Which pressure gives MoSeS (P-6m2) a mean nearest-neighbour distance of 2.456 Å, to within 0.001 Å? We find out by calculating with PBE+D3(BJ) in VASP. The runs are limited to 0, 1, 2 and 3 GPa, and nothing in between.

At 0 GPa, our first calculation gives 2.464 Å.
Right now we are too high. Here the physics helps: pressure usually brings the atoms closer together. That points us to 1 GPa, which gives 2.460 Å.
If we draw a straight line through the last two points, it reaches the target near 2.0 GPa. We run the closest available setting, 2 GPa, and get 2.457 Å.
We now hit 2.456 Å within the tolerance, which finishes the search after three runs.